Matching a chosen elastic constant C13 among crystals that contain phosphorus: a worked exercise

Our target is an elastic constant C13 of 48 GPa, with a tolerance of 3 GPa. The candidates are 11 crystals that contain phosphorus. We compute their elastic constants C13 one by one with PBEsol in VASP.

Before starting, we collect the volume per atom of each candidate. These results come from earlier calculations and appear in the table below.

| candidate | structure | volume per atom (Å³) |
|---|---|---|
| MgZn2AsP | P3m1 | 17.858 |
| AlIn2AsP2 | P3m1 | 24.522 |
| AlGa3P4 | P3m1 | 20.188 |
| VP | NiAs type | 12.884 |
| BaNbPO2 | P4/mmm | 16.909 |
| SnP3 | R-3m | 20.207 |
| B2PN | P-4m2 | 8.609 |
| Ga4SbP3 | P6_3mc | 21.947 |
| NbP2 | I4/mmm | 13.958 |
| Al2In3As3P2 | R3m | 24.916 |
| Ga3B2P5 | R3m | 16.525 |

Earlier results give us a guide for crystals that contain phosphorus. In them, the volume per atom and the elastic constant C13 mostly move in opposite directions. So a larger volume per atom points to a lower elastic constant C13.

The search begins with Al2In3As3P2, which gives 37 GPa. The result falls short of the target. The next candidate should have a smaller volume per atom. We take AlIn2AsP2, whose volume per atom is 24.522 Å³, and obtain 39 GPa. The last result lies below the target. We pick Ga4SbP3, since its volume per atom of 21.947 Å³ is smaller. Its result is 32 GPa. The result for Ga4SbP3 moved away from the target. This goes against the rule of thumb. Clearly the volume per atom is not all that counts. We continue the search. We are below the target. We therefore move to a smaller volume per atom. The candidate AlGa3P4 has 20.188 Å³ and gives 38 GPa. A linear estimate from the last two results suggests a volume per atom of about 17.256 Å³. Among those left, BaNbPO2 is nearest, at 16.909 Å³. Its result is 46 GPa. That is close enough to 48 GPa. This crystal is our answer.